Worked example: searching crystals that contain tin for a given mean nearest-neighbour distance

Problem: which of 13 crystals that contain tin has a mean nearest-neighbour distance of 1.750 Å, within 0.040 Å? The mean nearest-neighbour distance is calculated for one candidate at a time with SevenNet-0 in SevenNet.

The candidates, with their known mean atomic mass, are:

| candidate | structure | mean atomic mass (u) |
|---|---|---|
| In6Au2Sn | P-3m1 | 133.5 |
| RbLaSn2O6 | P4/mmm | 55.8 |
| SiSn | wurtzite | 73.4 |
| CaTiSnPbO6 | F-43m | 51.0 |
| CdW2SnO8 | P2 | 60.6 |
| Sr2TaSnO6 | P4/mmm | 57.1 |
| ZrHf2Si4SnO16 | P-4m2 | 39.0 |
| HgSnTeSe | Ima2 | 131.5 |
| ScMn3Fe3Sn6 | P6mm | 83.8 |
| La4SnPb3O4 | I4mm | 113.3 |
| Si5Ge3Sn2 | Cm | 59.6 |
| LiInSn2O6 | R3 | 45.5 |
| Sn3Te2S | P-3m1 | 107.2 |

Here we rely on earlier results for crystals that contain tin, in which a higher mean atomic mass mostly goes together with a larger mean nearest-neighbour distance. We begin with CaTiSnPbO6 and obtain 2.146 Å. Too high, then. Next is ZrHf2Si4SnO16, whose mean atomic mass of 39.0 u is lower, and it yields 1.724 Å. Here we have found the crystal in question, and no further run is needed.